Calculations with r2SCAN, carried out in GPAW 26.7.0, were used to determine the biaxial strain in the (0001) plane at which the density of NaBeSb (P6_3/mmc) equals 3.834 g/cm³ within 0.007 g/cm³. The search is restricted to the computed settings, namely -2.4, -1.6, -0.8 and 0 %.

A first calculation at 0 % gives 3.689 g/cm³.

As stretching a crystal usually lowers its density, and the value obtained so far was too low, the search continued with −0.8 %. The result was 3.737 g/cm³.

A linear estimate from the last two results places the target near −2.42 %. The closest setting, −2.4 %, gives 3.838 g/cm³.

This is within the tolerance, and the search ends here.